**A search through crystals of four elements for a given density**

The task is to find a crystal among 11 crystals of four elements whose density is 5.7 g/cm³. A deviation of 0.2 g/cm³ is allowed. We calculate one candidate after another with GAM in VASP. The table below lists the candidates with their known mean atomic mass.

<table>
<tr><th>candidate</th><th>mean atomic mass (u)</th></tr>
<tr><td>TaVSi2As2 (P4mm)</td><td>73</td></tr>
<tr><td>BaSnPbO4 (Cmc2_1)</td><td>75</td></tr>
<tr><td>Sr2NbAlO6 (Fm-3m)</td><td>39</td></tr>
<tr><td>LiIn2AgS4 (I-4)</td><td>59</td></tr>
<tr><td>AlGa3P2N2 (I4/mmm)</td><td>41</td></tr>
<tr><td>Sc2Ga3InN6 (P-3m1)</td><td>41</td></tr>
<tr><td>Y3Sc2InN6 (P-3m1)</td><td>46</td></tr>
<tr><td>Al3GaP2N2 (I4/mmm)</td><td>30</td></tr>
<tr><td>In2Co6CN (Fm-3m)</td><td>61</td></tr>
<tr><td>Sc2Al3InN6 (P-3m1)</td><td>31</td></tr>
<tr><td>KBaTa2O6 (Fm-3m)</td><td>63</td></tr>
</table>

Earlier results for crystals of four elements show a trend. Those with a higher mean atomic mass mostly have a higher density. We use this to choose the next candidate.

We begin with Al3GaP2N2, which gives 4.0 g/cm³. Too low. We move to a higher mean atomic mass and choose Y3Sc2InN6 (46 u). The result is 5.7 g/cm³. This is the crystal we were looking for. The search stops here.